### Search among crystals that contain vanadium for a given bulk modulus

Among 12 crystals that contain vanadium, one with a bulk modulus of 170 GPa, within 5 GPa, is sought. Each candidate gets its own PET-OMAD-S calculation in UPET 0.3.1.

The candidates, with formation energy as known from earlier calculations:

| candidate | formation energy (eV/atom) |
|---|---|
| TaV4 (C2/m) | 0.0422 |
| V4AsPC2 (P-6m2) | -0.7168 |
| VMo (CsCl type) | -0.1295 |
| ZrTaV4 (I2_12_12_1) | -0.0132 |
| Ta2Nb3VC6 (C2/m) | -0.6115 |
| Zr3Ti2VC6 (C2/m) | -0.8133 |
| HfTaVN3 (P3m1) | -1.3824 |
| Ti2VCN2 (I4mm) | -1.4029 |
| ScVSiGe (Pmc2_1) | -0.5212 |
| NbVC2 (Fd-3m) | -0.5323 |
| Ta3VSi4 (Pmm2) | -0.3541 |
| HfV3N4 (Pm-3m) | -1.3017 |

Among crystals that contain vanadium, a higher formation energy has mostly gone with a lower bulk modulus in earlier results, so that guides which candidate to try.

1. First candidate: Ta3VSi4, with a bulk modulus of 184 GPa.
2. That is too high, so the next candidate should have a higher formation energy: VMo, with -0.1295 eV/atom, which gives 215 GPa.
3. VMo breaks the rule of thumb: its result lies further from the target. The formation energy does not settle everything, and the search continues. Since the value is too high, TaV4 is tried next for its higher formation energy of 0.0422 eV/atom. It gives 167 GPa.

That matches the target of 170 GPa within the tolerance. Search done after three runs.